# Search among crystals that contain arsenic for a target minimum direct gap

Candidates are taken from 11 crystals that contain arsenic and calculated one by one with VASP 6.6.1 at the LAK level, until one has a minimum direct gap within 0.100 eV of 0.618 eV. Before the property calculations, each structure was relaxed with r2SCAN.

The following table lists the known mean atomic mass of each candidate.

```
candidate     structure  mean atomic mass (u)
CaInAsSe            R3m                    77
Ca5Ga2As6          Pbam                    61
MgBe2As2          P-3m1                    38
AlGa3Sb2As2        Cmm2                    79
Au3AsSe3            R3c                   129
RbAsF6              R-3                    34
GaIn3As4            R3m                    89
Al3Ga2As4P         Imm2                    55
Ga3Sb2As           Imm2                    88
Ga4SbAs3           Pmm2                    78
CaSiAsP      I2_12_12_1                    44
```

Among crystals that contain arsenic, a higher mean atomic mass has mostly gone with a smaller minimum direct gap in earlier results, and the search uses this.

Candidate 1: GaIn3As4, result 0.385 eV. Too low. Next candidate with a lower mean atomic mass: Ga3Sb2As (88 u), result 0.616 eV. The crystal sought has been found, after two runs.